## Which of the crystals of three elements reaches the wanted band gap

This search goes through 13 crystals of three elements to find a band gap of 5.0 eV, within 0.2 eV. One candidate is calculated at a time, using GLLB-SC in GPAW. Before these calculations, the structures had been relaxed with r2SCAN.

The mean atomic mass of every candidate is known beforehand:

| candidate | structure | mean atomic mass (u) |
|---|---|---|
| NaPO3 | R-3c | 20.39 |
| NaNbO3 | R-3 | 32.78 |
| SrSbH | R3m | 70.13 |
| MgGa2O4 | Imma | 32.54 |
| In2Ge2O7 | Fd-3m | 44.26 |
| MgSiO3 | R-3 | 20.08 |
| K4Br2O | I4/mmm | 47.46 |
| PbZrO3 | cubic perovskite | 69.28 |
| Mg2NCl | R-3m | 24.52 |
| Cd2TeSe | F-43m | 107.85 |
| InTlSe2 | I4/mcm | 119.29 |
| TiWO5 | I4mm | 44.53 |
| Zn2TeSe | R3m | 84.33 |

Among crystals of three elements, a higher mean atomic mass mostly goes with a smaller band gap, according to earlier results. The search uses this as a guide.

The search starts with InTlSe2, which gives 1.7 eV. The result is below the target. A crystal with a lower mean atomic mass is next, Zn2TeSe at 84.33 u, and it gives 1.1 eV. The result for Zn2TeSe moved away from the target, against the rule of thumb. So the mean atomic mass is not all that counts. The search goes on. Since the value is too low, MgGa2O4 is chosen next for its lower mean atomic mass, 32.54 u. It gives 5.1 eV. This crystal is the one that was looked for, and the search ends after three runs.